**Screening crystals of 5 elements for a set value of band gap**

Which of 10 crystals of 5 elements has a band gap of 3.57 eV, within 0.10 eV? The band gap is calculated with PBEsol in Quantum ESPRESSO 7.5, one candidate at a time.

The table lists the formation energy of each candidate, taken from earlier calculations.

| candidate | formation energy (eV/atom) |
|---|---|
| Mn2FeCoNi10Pd2 (I4/mmm) | -0.060 |
| MnFe5Co2NiPt (Pm) | 0.019 |
| NaLiHfMoO6 (R3) | -2.510 |
| YAlGaInN4 (Cm) | -0.784 |
| BaSrZrSnO6 (Pmmm) | -2.851 |
| Cd3HgTe2SeS (P3m1) | -0.370 |
| SrMgZrSnO6 (I-4) | -2.632 |
| LiNbP3HO10 (C2) | -2.049 |
| K2Ga2TeSO2 (Pmm2) | -1.111 |
| Ca12BiSb3P2O3 (Fmm2) | -1.676 |

In earlier results for crystals of 5 elements, the formation energy and the band gap mostly move in opposite directions: a higher formation energy comes with a smaller band gap. The search uses this.

The calculation for K2Ga2TeSO2, the first candidate, yields 0.00 eV.

A value below the target calls for a lower formation energy. The choice is BaSrZrSnO6, whose formation energy is -2.851 eV/atom, and its result is 3.53 eV.

The search is complete. This crystal is the one that was looked for.